## Screening crystals that contain nitrogen for a target shear modulus

To find a crystal among 10 crystals that contain nitrogen with a shear modulus of 113 GPa (within 3 GPa), candidates were calculated one after another at the PET-OMat-S level using UPET 0.3.1. Earlier calculations provide the formation energy for every candidate, as summarized below.

| candidate | structure | formation energy (eV/atom) |
|---|---|---|
| YSc6InN8 | C2/m | −1.6280 |
| Al4Ga4SbN7 | Cm | −0.6092 |
| Mg6SbPN2 | P4/mmm | −0.6788 |
| Zr2HfCN2 | P3m1 | −1.5666 |
| Al2GaIn3N6 | C2/m | −0.1869 |
| Si5PbN8 | Pm | −0.6542 |
| GaBN2 | R3m | −0.4759 |
| Sc5TiN6 | P-3m1 | −1.9391 |
| Zr3MoN4 | Cmmm | −1.4135 |
| Zr2HfSi3N8 | P1 | −1.1756 |

For crystals that contain nitrogen, earlier results indicate that the shear modulus is mostly lower where the formation energy is higher. We use this to guide the choice.

1. Calculated first, Sc5TiN6 has a shear modulus of 158 GPa.
2. The value lies above the target, and the next candidate, Zr2HfSi3N8, has a higher formation energy of −1.1756 eV/atom. It yields 74 GPa.
3. On a linear estimate from the two most recent results, the target corresponds to a formation energy near −1.5301 eV/atom. The closest remaining candidate is Zr2HfCN2, at −1.5666 eV/atom. Its result is 145 GPa.
4. On a linear estimate, the target should be met at a formation energy near −1.3904 eV/atom. Zr3MoN4, with a formation energy of −1.4135 eV/atom, is the nearest of the remaining crystals and gives 113 GPa.

As this value agrees with 113 GPa within the tolerance, this is the crystal sought, and the search ends here.